This search looks for the biaxial strain in the (11-20) plane that brings the density of Zr3O (R-3c) to 6.646 g/cm³ within 0.010 g/cm³, using the unnamed plane-wave code with r2SCAN. You can choose from 0, +1, +2 and +3 %. Other settings cannot be run.

To begin, we calculate at 0 %. The result is 6.684 g/cm³. The current result is too high. It is known that stretching a crystal usually lowers its density, so the search continues with +2 %. This gives 6.558 g/cm³. The last two results, joined by a straight line, point to about +0.6 %. Running at the nearest available setting, +1 %, gives 6.616 g/cm³. The closest result is 6.616 g/cm³, from +1 %, but it is still outside the tolerance. The target 6.646 g/cm³ lies between the results for the neighbouring settings 0 % and +1 %, and a linear estimate places it at about +0.6 %.

The runs described above are collected below in the order they were made.

| strain (%) | density (g/cm³) |
|---|---|
| 0 | 6.684 |
| 2 | 6.558 |
| 1 | 6.616 |